We ask at which biaxial strain in its plane the film height of BiSbTeSe2 (single layer) reaches 7.06 Å, within 0.01 Å, and answer this with PET-OMat-S+D3(BJ) calculations in UPET. It should be kept in mind that the calculations were restricted to 0, +0.75, +1.5 and +2.25 %.

The search opens with a run at 0 %, which gives 7.16 Å. A value that is too high at the very end of the range leaves only one direction open. The search accordingly moves to +1.5 %, where the result is 7.04 Å.

The target lies between the results at 0 % and +1.5 %, so the next run is at +0.75 %, between the two. It gives 7.10 Å. The search ends without a suitable setting. The target, 7.06 Å, falls between the results for +0.75 % and +1.5 %, two adjacent settings, and neither lies within the tolerance. The nearer result is that of +1.5 %, at 7.04 Å. Interpolating linearly between them suggests the target would be reached near +1.25 %.